Screening crystals that contain tantalum for a target Debye temperature

Which of 12 crystals that contain tantalum has a Debye temperature of 145.5 K, within 10.0 K? We calculate the Debye temperature one candidate at a time with SevenNet-0 in SevenNet. The table lists the mean nearest-neighbour distance for every candidate, taken from previous calculations.

<table>
<tr><th>candidate</th><th>structure</th><th>mean nearest-neighbour distance (Å)</th></tr>
<tr><td>TaNb4N5</td><td>R-3m</td><td>2.1830</td></tr>
<tr><td>TaWMo2P4</td><td>Cm</td><td>2.4527</td></tr>
<tr><td>TaNbC2</td><td>P-6</td><td>2.1366</td></tr>
<tr><td>SrCaTa2O6</td><td>Amm2</td><td>2.1560</td></tr>
<tr><td>TaW3</td><td>P2/m</td><td>2.7519</td></tr>
<tr><td>TaSi2C3</td><td>P3m1</td><td>1.9315</td></tr>
<tr><td>TaNbMn4</td><td>F-43m</td><td>2.5511</td></tr>
<tr><td>Ti2TaPd3SiGe2</td><td>Pm</td><td>2.5356</td></tr>
<tr><td>Ba2TaAlO6</td><td>P4/mmm</td><td>2.1531</td></tr>
<tr><td>LiTaO2</td><td>P6_3/mmc</td><td>2.1433</td></tr>
<tr><td>ZrTaW2</td><td>P2/m</td><td>2.7701</td></tr>
<tr><td>TaCo2Ru</td><td>P4/mmm</td><td>2.6180</td></tr>
</table>

Prior data on crystals that contain tantalum link a larger mean nearest-neighbour distance with a lower Debye temperature in most cases. This relation directs the search.

We start with TaWMo2P4, which gives 349.4 K.

The result exceeds the target. We turn to ZrTaW2, whose mean nearest-neighbour distance is larger at 2.7701 Å, and obtain 139.5 K.

This is the crystal sought, and the search ends after two runs.